To see at which thickness of a film with (110) faces AgGaS2 (I-42d) attains an electron affinity of 3.76 eV, within 0.02 eV, we run a sequence of calculations with PBE0@PBE in GPAW. The structures used here were not relaxed with the same method. They had been relaxed earlier with r2SCAN. We should keep in mind that runs can only be made at the following settings: 6, 10, 14 and 18 Å.

The first calculation is done at 10 Å. It gives 3.64 eV. The value is below the target. With a single point the direction is not yet known, so a second run follows at 6 Å. It gives 3.38 eV.

Since the change went the wrong way, the next run goes to the other side, at 14 Å, and yields 3.75 eV. That lies within the tolerance of the target, so the search ends here.